## In5As4P (I-4): adjusting biaxial strain in the (001) plane to reach a chosen density

This section searches for the biaxial strain in the (001) plane that brings the density of In5As4P (I-4) to 5.55 g/cm³, within 0.01 g/cm³. All runs use PBEsol in the unnamed code. For this question, the available settings are -2, -1, 0, +1 and +2 %, and we cannot compute any values in between.

The first run, at 0 %, gives 5.44 g/cm³.
So far the result is too low. We know that stretching a crystal usually lowers its density. This points to -2 %, which yields 5.54 g/cm³.
The result falls within the tolerance, so no further run is needed.